Which pressure gives SnS2 (CdI2 type) a change in volume per atom of -12.41 %? A deviation of up to 0.40 % is accepted. The change in volume per atom is calculated with PET-OMat-S+D3(BJ) in UPET 0.3.1. Only 1.5, 3, 4.5 and 6 GPa are open to calculation.

At 3 GPa, the result is -7.90 %. The result lies above the target. Which way to move is not yet clear, so a second run follows at 4.5 GPa. It gives -10.51 %. By a linear estimate, the target lies at about 5.6 GPa. The closest available setting is 6 GPa, and it gives -12.65 %. This is within the tolerance. The search ends.

Here are all the runs, in the order they were done.

```
pressure (GPa)  change in volume (%)
3                              -7.90
4.5                           -10.51
6                             -12.65
```